# On the pressure required for a given minimum direct gap of TiPdGe (half-Heusler)

This section seeks the pressure that brings the minimum direct gap of TiPdGe (half-Heusler) to 2.166 eV within 0.010 eV, using a series of G0W0@PBE calculations in VASP. Prior to these calculations, all structures were relaxed with PBEsol. The set of settings at which calculations were possible is limited to 0, 5, 10 and 20 GPa.

The starting point is 5 GPa, for which the calculation returns 1.960 eV. The result falls short of the target, but one run alone does not show which way to move. A second run at 0 GPa gives 1.866 eV.

A straight line through the preceding two runs meets the target at approximately 16.0 GPa. Since 20 GPa is the nearest setting available, the calculation is made there, giving 2.165 eV. With this result inside the tolerance, the search is complete after three runs.